The task is to find which of 13 crystals that contain aluminium has a density of 9.388 g/cm³, within 0.200 g/cm³. We calculate the density one candidate at a time with PBEsol in Quantum ESPRESSO.

Below, the table shows the mean atomic mass already available for all candidates.

```json
[
  {"candidate": "Al3InSb2As2", "structure": "Fmm2", "mean atomic mass (u)": 74},
  {"candidate": "Ti4AlAsC2", "structure": "P-6m2", "mean atomic mass (u)": 40},
  {"candidate": "AlAgPtRu2", "structure": "I4mm", "mean atomic mass (u)": 106},
  {"candidate": "AlRhRu", "structure": "P3m1", "mean atomic mass (u)": 77},
  {"candidate": "Al2GaAsP2", "structure": "P3m1", "mean atomic mass (u)": 43},
  {"candidate": "Al8C3N4", "structure": "R-3m", "mean atomic mass (u)": 21},
  {"candidate": "Al3InCu2", "structure": "Fmm2", "mean atomic mass (u)": 54},
  {"candidate": "AlB3As2P2", "structure": "Fmm2", "mean atomic mass (u)": 34},
  {"candidate": "AlInAsN", "structure": "Pmm2", "mean atomic mass (u)": 58},
  {"candidate": "Al2CoNi", "structure": "P2_1", "mean atomic mass (u)": 43},
  {"candidate": "Y4AlN5", "structure": "I4/mmm", "mean atomic mass (u)": 45},
  {"candidate": "Al2Ga3InN6", "structure": "P-4m2", "mean atomic mass (u)": 38},
  {"candidate": "LaTiAlGeO6", "structure": "F-43m", "mean atomic mass (u)": 38}
]
```

Among crystals that contain aluminium, those with a higher mean atomic mass mostly have a higher density, according to earlier results. We use this to choose the next candidate.

Starting with Ti4AlAsC2, we obtain 4.957 g/cm³. Too low. The next choice is AlRhRu, with a higher mean atomic mass of 77 u, and it returns 9.447 g/cm³. This crystal meets the target of 9.388 g/cm³, so the search ends after two runs.